The question is at which strain along [001] under uniaxial stress the minimum direct gap of PbTiO3 (P4mm) reaches 2.532 eV, to within 0.020 eV. We answer it by calculation with RPBE in GPAW. The crystal structures were relaxed beforehand with PBEsol. We should keep in mind that runs can only be made at the following settings: -1.5, 0, +1.5 and +3 %.

At 0 %, the starting point, the result is 2.404 eV. That is too low, and from one run we cannot tell which way to go. So we try +3 % as well, which gives 2.666 eV. From a linear estimate based on the last two runs, the target should lie near +1.5 %. The run at +1.5 %, as close as the settings allow, gives 2.539 eV. With this the target of 2.532 eV is reached within the tolerance, and the search ends after three runs.